At which biaxial strain in its plane does the film height of VMn2SbTe5 (single layer) reach 13.37 Å, within 0.03 Å? We answer this with PBEsol calculations in VASP. Our setup supports runs at 0, +1, +2 and +3 % only.

The search begins at 0 %, with a result of 13.44 Å. The first run uses a setting at the end of the available range and gives a value that is too high. Only settings on one side remain, so the next run uses +2 %, which gives 13.17 Å. With the target bracketed by 0 % and +2 %, the next setting is +1 %, which gives 13.31 Å. Both neighbouring settings, 0 % and +1 %, miss the tolerance, although their results lie on either side of the target of 13.37 Å. Of the two, +1 % is closer, with 13.31 Å. A linear estimate puts the target at about +0.5 %.

The following table collects every run from this report in the order of execution.

| strain (%) | height (Å) |
|---|---|
| 0 | 13.44 |
| 2 | 13.17 |
| 1 | 13.31 |